The question here is at which shear strain between [1-100] and [0001] the mean nearest-neighbour distance of HfNb2CN2 (P3m1) reaches 2.1889 Å, within 0.0040 Å, and we answer it with PBEsol calculations in the unnamed code. What we have to work with is a fixed set of settings, namely 0, +2.25, +4.5 and +6.75 %.

Our opening run at +6.75 % yields 2.1402 Å. An extreme setting was tried first, and its value is too low. The search therefore moves to the remaining side, starting with +4.5 %, which yields 2.1650 Å. The linear estimate from the last two runs is about +2.3 %. We take +2.25 %, as close as we can get, which gives 2.1895 Å. So we have hit the target of 2.1889 Å within the tolerance, and it took three runs in total.

Below, the runs we just went through are gathered into a single table, kept in the order they were done.

| strain (%) | mean nearest-neighbour distance (Å) |
|---|---|
| 6.75 | 2.1402 |
| 4.5 | 2.1650 |
| 2.25 | 2.1895 |